# Which of the crystals that contain tin has the wanted maximum zone-centre phonon frequency without LO shift

I search 14 crystals that contain tin for a maximum zone-centre phonon frequency without LO shift of 307.74 cm⁻¹, within 20.00 cm⁻¹. Each candidate gets its own PBE calculation in VASP.

From earlier calculations, the candidates have the following values of volume per atom.

```
candidate      structure  volume per atom (Å³)
Li2SnTeO6             R3                 10.76
Si2Ge3Sn           I-4m2                 24.33
HfSn3O8             Cmmm                 12.66
CsSnI2Cl            Pmmm                 44.01
NaSnP             P6_3mc                 26.14
SrSnO3            I4/mcm                 13.76
ZnSnN2               R3m                 14.08
KInSn       half-Heusler                 34.93
CuHg2Sn          Heusler                 22.35
HfSnO4             P-4m2                 11.64
GeSn                Pmma                 30.09
Ba2Sn3PbO9        P4/mmm                 14.41
MgCuSn      half-Heusler                 20.32
ZnSnO3               R32                 11.90
```

Among crystals that contain tin, a larger volume per atom mostly goes with a lower maximum zone-centre phonon frequency without LO shift, according to earlier results. That guides which candidate I try.

KInSn goes first, at 153.80 cm⁻¹.

The result falls short, so a crystal with a smaller volume per atom comes next. For GeSn (30.09 Å³) I get 219.61 cm⁻¹.

The linear estimate from the last two results points to a volume per atom of about 23.61 Å³. Si2Ge3Sn is nearest among those left, with 24.33 Å³, and comes out at 372.13 cm⁻¹.

A straight line through the last two results puts the target at a volume per atom of about 26.76 Å³. Of the crystals left, NaSnP comes nearest (26.14 Å³), and it gives 309.28 cm⁻¹.

That is within the tolerance, so this is the crystal the search was for.